**Finding the biaxial strain in its plane at which SnPbSeS (single layer) reaches a chosen mean nearest-neighbour distance**

Using UPET 0.3.1 and PET-OMAD-S, we search for the biaxial strain in its plane at which SnPbSeS (single layer) reaches a mean nearest-neighbour distance of 2.6695 Å within 0.0010 Å. Calculations are available only at the following settings: 0, +0.75, +1.5 and +2.25 %.

To start, we try 0 %, which gives 2.6770 Å. Our first choice was an extreme setting, and it produced a value that is too high. Only one side of the range is left to search. Running +0.75 % gives 2.6716 Å. Still short of the target, so we continue to +2.25 %, which gives 2.6608 Å. The results at +0.75 % and +2.25 % bracket the target. At +1.5 %, in between, we obtain 2.6661 Å. Since +0.75 % and +1.5 % are neighbours and their results straddle 2.6695 Å without either falling within the tolerance, no available setting fits. The best we can do is +0.75 %, at 2.6716 Å. Drawing a straight line between the two results, the target is reached at about +1.04 %.

Gathered in one place, the runs of this exercise are listed below in the sequence in which they were made.

| strain (%) | mean nearest-neighbour distance (Å) |
|---|---|
| 0 | 2.6770 |
| 0.75 | 2.6716 |
| 2.25 | 2.6608 |
| 1.5 | 2.6661 |